At which strain along [110] under uniaxial stress does the volume per atom of Co2NiS4 (spinel) reach 14.521 Å³, within 0.005 Å³? Calculations with PET-OMat-S in UPET 0.3.1 answer this. Runs are possible at -0.8, 0, +0.8 and +1.6 %, and not at any setting in between.

A first run is made at 0 %. It gives 14.545 Å³.

Here the value is too high, and stretching a crystal usually gives it more volume. This points to −0.8 % as the next setting, which yields 14.520 Å³.

Since this falls within the tolerance, the search is complete after two runs.